### Picking a crystal from crystals of space group P3m1 to match a set mean nearest-neighbour distance

Here I look among 11 crystals of space group P3m1 for one with a mean nearest-neighbour distance of 2.6685 Å within 0.0200 Å, calculating each candidate in turn with rev-vdW-DF2 in VASP. The table lists the mean atomic mass, which I already have for all candidates.

| candidate | mean atomic mass (u) |
|---|---|
| Ti2CrSe4S2 | 58.64 |
| AlBiSb2Te5 | 124.16 |
| Pt5Se3S7 | 95.78 |
| SiSn3C2 | 68.04 |
| NbMoSe3S | 76.30 |
| NbVSe2S2 | 60.99 |
| HfPd4Te5Se5 | 109.14 |
| NbW2MoS8 | 67.75 |
| HfCdGe2O5 | 57.35 |
| TiVSe3S | 61.30 |
| Nb3MoSe6S2 | 76.05 |

Among crystals of space group P3m1, a higher mean atomic mass has mostly gone with a larger mean nearest-neighbour distance in earlier results, and this guides my choice.

The first candidate is SiSn3C2. Its mean nearest-neighbour distance is 2.1837 Å. Too low. I move to a higher mean atomic mass and choose HfPd4Te5Se5 (109.14 u), which gives 2.6613 Å. HfPd4Te5Se5 gives 2.6613 Å, which lies within the tolerance. So the answer is HfPd4Te5Se5, found in two runs.